Search among crystals that contain sulfur for a target volume per atom

Among 13 crystals that contain sulfur, a volume per atom of 16.8 Å³, within 0.6 Å³, is sought. Each candidate is calculated in turn with PBE in VASP 6.6.1. The following table gives the known mean atomic mass of each candidate.

| candidate | structure | mean atomic mass (u) |
|---|---|---|
| Be7S | I-4m2 | 11.9 |
| Si3S | I4/mmm | 29.1 |
| Be6S | I4/mmm | 12.3 |
| ScSbS3 | P-6m2 | 52.6 |
| SbS | Cmcm | 76.9 |
| Mg5ZnS6 | P-3m1 | 31.6 |
| Zr2BeS4 | F-43m | 45.7 |
| Mg3CdS4 | P1 | 39.2 |
| BeS | P4_322 | 20.5 |
| TeS2 | I4/mcm | 63.9 |
| In2S | R3m | 87.2 |
| Al3S4I | I4 | 42.0 |
| NaMgSO4F | C2/c | 20.3 |

The choice is guided by earlier results for crystals that contain sulfur: a higher mean atomic mass usually comes with a larger volume per atom.

The search starts with SbS, which gives 23.6 Å³. This is too high, so the next candidate has a lower mean atomic mass: ScSbS3, with 52.6 u. It gives 23.3 Å³. The value lies above the target, so BeS is chosen for its lower mean atomic mass, 20.5 u. It yields 14.7 Å³. Drawing a straight line through the two most recent results points to a mean atomic mass of roughly 28.3 u. Among the candidates left, Si3S lies closest, at 29.1 u, and its calculation returned 16.7 Å³. That is close enough to the target, and this crystal is the one looked for.